Question: which of 10 films with (0001) faces has a work function of 4.00 eV, within 0.06 eV? The work function is calculated with PBEsol in the unnamed plane-wave code, one candidate at a time. The table lists the mean nearest-neighbour distance of each candidate, as known from earlier calculations.

```
candidate,crystal structure,film,mean nearest-neighbour distance (Å)
InCu2Sn2(0001),–,"13 Å, In at the surface",2.6134
Al4CoIr2(0001),R-3m,19.9 Å,2.4907
TaGeAs(0001),–,"9 Å, As at the surface",2.6337
Lu3Hf2(0001),–,"13 Å, Hf at the surface",3.1576
Mn3Ni3Sn2(0001),–,"8 Å, Ni at the surface",2.5172
Al2Sn(0001),P6_222,13.0 Å,2.8732
Mg3Sn(0001),P6_3/mmc,10.3 Å,3.0997
Th2Cd3Ag3(0001),–,"10 Å, Ag at the surface",2.9326
RhRu(0001),–,"9 Å, Rh at the surface",2.6010
MnFe2Ni9(0001),P-3m1,12.1 Å,2.4418
```

For films with (0001) faces, earlier results suggest that the work function is mostly smaller where the mean nearest-neighbour distance is larger, so the choice follows the mean nearest-neighbour distance.

1. The search starts with TaGeAs(0001), which gives 4.48 eV.
2. To come down, the next choice is Al2Sn(0001), whose mean nearest-neighbour distance of 2.8732 Å is larger. It gives 4.03 eV.

With this result the search has found its crystal, after two runs.